Reaching a chosen minimum direct gap in ZnS (zinc blende) by adjusting biaxial strain in the (001) plane

Calculations with HSE06@PBE in GPAW 26.7.0 are used to determine the biaxial strain in the (001) plane at which the minimum direct gap of ZnS (zinc blende) comes to 3.13 eV, within a tolerance of 0.01 eV. Before these calculations, the crystal structures had been relaxed with a different method, namely PBEsol. The calculations, however, can only be carried out at -1.5, 0, +1.5 and +3 %, and at no other settings.

A first calculation at 0 % returns 3.40 eV. This is too high, and a single run does not tell us which way to move, so a second run is made at -1.5 %. It gives 3.41 eV. The direction proved wrong, so we go to the other side, to +1.5 %, where the result is 3.26 eV. A straight line through the last two runs reaches the target at about +4.1 %. The nearest available setting is +3 %, and there the result is 3.13 eV. With this result inside the tolerance, the search stops, having taken four runs in total.

To close this part, the table below summarizes every run in the sequence in which it was carried out.

```
strain (%)	minimum direct gap (eV)
0	3.40
-1.5	3.41
1.5	3.26
3	3.13
```